### Candidate search for a specified electron affinity among films that contain oxygen

Calculations with PBEsol in SIESTA were run on one candidate at a time to find which of 11 films that contain oxygen had an electron affinity of 3.268 eV, within 0.200 eV. Before these calculations, the structures had been relaxed with LDA. For each candidate, band gap was available from earlier calculations and is shown here.

```
candidate,crystal structure,film,band gap (eV)
NaNbO3(11-20),R3c,10.8 Å,2.5
KScO2(11-20),R-3m,7.9 Å,3.1
Al2O3(001),C2/m,21.7 Å,3.0
ScInO3(10-11),R-3,13.2 Å,2.4
TiO2(110),P4_2/mnm,6.4 Å,2.4
TaNbO5(100),Pmn2_1,3.8 Å,2.6
LiNbO3(11-20),R3c,10.1 Å,3.1
LaTaO4(001),P2_1/c,3.8 Å,4.3
ZrSiO4(110),I4_1/amd,4.6 Å,4.0
Au4S3O3(100),C2,12.9 Å,0.2
LaYSc2O6(010),Cm,6.8 Å,3.0
```

Earlier results for films that contain oxygen showed that those with a larger band gap mostly had a smaller electron affinity. This guided the choice of candidates. Starting with LiNbO3(11-20), the result was 3.836 eV. The result was above the target, so the next candidate had a larger band gap. This was ZrSiO4(110) (4.0 eV), which gave 3.698 eV. Since the last result exceeded the target, LaTaO4(001) was tried next, as its band gap of 4.3 eV was larger. It gave 1.553 eV. The search ended without a match. Based on the results so far and the rule that guided the search, the wanted crystal was expected to have a band gap between 4.0 eV and 4.3 eV, but none of the untried candidates fell in that range. The closest result was that of ZrSiO4(110), at 3.698 eV.